Looking for the share of Ge replaced by Si that puts the lattice parameter a of ZnGeCl6 (single layer) at 6.1663 Å to within 0.0040 Å, using PBE calculations in VASP. The available settings are limited to 0, 33.3, 66.7 and 100 %, and the answer must be sought among these.

At 0 % the first run comes out at 6.1941 Å. Since the first run already used an extreme setting and its value was too high, the search can only move one way. 66.7 % is next and gives 6.1347 Å. The linear estimate says about 31 %. We ran the nearest available setting, 33.3 %, and got 6.1646 Å. That is within the tolerance, so the search stops here after three runs.